This search targets a volume per atom of 10.21 Å³, within 0.01 Å³, for TiSiO4 (I-4m2). The variable is the strain along [110] under uniaxial stress, and rigid-ion Morse calculations in LAMMPS supply each value. Only the settings -1.2, 0, +1.2 and +2.4 % enter the calculations, so the answer must come from among them.

A first run at 0 % returns 10.17 Å³. The current result is too low, and stretching a crystal usually gives it more volume. The next run therefore uses +2.4 % and yields 10.24 Å³.

A straight line through the last two runs reaches the target at about +1.4 %. The nearest available setting is +1.2 %, and it gives 10.21 Å³. This meets the target of 10.21 Å³ within the tolerance, so no further runs are needed.